### AlP (zinc blende): setting the lattice parameter a through the choice of share of Al replaced by In

To find the share of Al replaced by In at which AlP (zinc blende) has a lattice parameter a of 5.56 Å (within 0.02 Å), I ran a series of PBEsol calculations in VASP. Calculations can only be run at the following settings: 0, 25, 50, 75 and 100 %.

At 75 %, the calculation gives 5.77 Å.

Too high, but with only one run the direction is unknown. A run at 25 % gave 5.57 Å.

This agrees with 5.56 Å within the tolerance, so no further runs are needed.